## Finding the share of Ti replaced by Zr at which HfTi3NbN5 (Imm2) reaches a target lattice parameter c

At which share of Ti replaced by Zr does the lattice parameter c of HfTi3NbN5 (Imm2) come to 15.4608 Å, within 0.0300 Å? This was determined from PBEsol calculations in Quantum ESPRESSO 7.5. Within this study, runs can be made at 0, 33.3, 66.7 and 100 % and at no other setting.

A first calculation at 0 % results in 15.2396 Å. 66.7 % was tried next, because the first run, made at the end of the range of settings, gave a value that was too low and left candidates on one side only. It gave 15.6978 Å. The linear estimate from the last two runs is about 32 %. Choosing the nearest setting, 33.3 %, gives 15.4771 Å. Since this result is within the tolerance, no further runs were needed. In total, the search took three runs.